Calculations with LDA, done in GPAW 26.7.0, are used to find the share of Ti replaced by Hf at which the band gap of TiO2 (P4_2/mnm) comes to 1.891 eV, within a tolerance of 0.050 eV. Before these calculations, all structures were relaxed with PBE. For reference, the available settings are 0, 25, 50, 75 and 100 %, and no others.

Starting at 100 %, the calculation gives 3.704 eV.

A value above the target at the outermost setting leaves settings on one side only. The next, 50 %, yields 2.266 eV.

The target is still ahead in the same direction. A run at 0 % gives 1.773 eV.

With the target bracketed by 0 % and 50 %, the next setting is 25 %. It yields 1.891 eV.

With this, the target of 1.891 eV is reached within the tolerance, and no further runs are needed.

Below, the runs described in this text are set out in the order they were done.

```json
[
  {"share replaced (%)": 100, "band gap (eV)": 3.704},
  {"share replaced (%)": 50, "band gap (eV)": 2.266},
  {"share replaced (%)": 0, "band gap (eV)": 1.773},
  {"share replaced (%)": 25, "band gap (eV)": 1.891}
]
```